This workflow searches for the shear strain between [100] and [001] that brings the band gap of Pb6Te5Se (P2/m) to 0.400 eV (tolerance 0.008 eV). Each run is a PBEsol calculation in VASP. Only the settings 0, +1.5, +3 and +4.5 % are available for runs in this workflow.

The first run, at 0 %, gives 0.430 eV. The first run used a setting at the end of the available range, and its result was too high. Only settings on one side therefore remain, and the next to try is +1.5 %, which gives 0.398 eV. With this value inside the tolerance, the workflow finishes.